The search concerns 9 crystals that contain selenium, and the goal is a band gap of 2.2 eV, within 0.1 eV. With revPBE in Quantum ESPRESSO 7.5, the candidates are calculated one at a time. For every candidate the mean atomic mass is known in advance. The values are given below.

| candidate | mean atomic mass (u) |
|---|---|
| Mg2SeS (P3m1) | 39.91 |
| LiInSe2 (I-42d) | 69.93 |
| ZnCdHgSe3 (P3m1) | 102.55 |
| SrSe (rock salt) | 83.30 |
| ScSnSe2I (I-4m2) | 89.70 |
| ZnSe (wurtzite) | 72.18 |
| ZnAl2Se4 (spinel) | 62.18 |
| CaSe (rock salt) | 59.52 |
| RuSe2 (Pa-3) | 86.34 |

Within crystals that contain selenium, earlier results show the band gap mostly falling as the mean atomic mass rises, so that a higher mean atomic mass points to a smaller band gap. This guides the selection.

The search starts with LiInSe2. Its band gap is 1.6 eV. Since the value falls short of the target, the search moves to CaSe, whose mean atomic mass of 59.52 u is lower. Its result is 2.2 eV. Here the target of 2.2 eV is met, and the crystal in question has been found after two runs.